## Search over biaxial strain in the (001) plane for the wanted minimum direct gap of WMoS4 (Pm)

We want the biaxial strain in the (001) plane at which the minimum direct gap of WMoS4 (Pm) comes to 1.60 eV, give or take 0.01 eV, and we are finding it with r2SCAN in Quantum ESPRESSO. For the geometry, we relied on structures relaxed earlier with PBE+D3(BJ). For now, the set of settings we can run is limited to 0, +0.75, +1.5 and +2.25 %.

Starting from 0 %, we get 1.76 eV.

A value that is too high from the very end of the range narrows things down to one side. Our next run therefore used +0.75 %, and it returned 1.74 eV.

The last step helped but did not reach the target, so we continued to +1.5 %. The result is 1.60 eV.

That is within the tolerance, so the search ends here after three runs.

For reference, the full set of runs follows in the order they were carried out.

| strain (%) | minimum direct gap (eV) |
|---|---|
| 0 | 1.76 |
| 0.75 | 1.74 |
| 1.5 | 1.60 |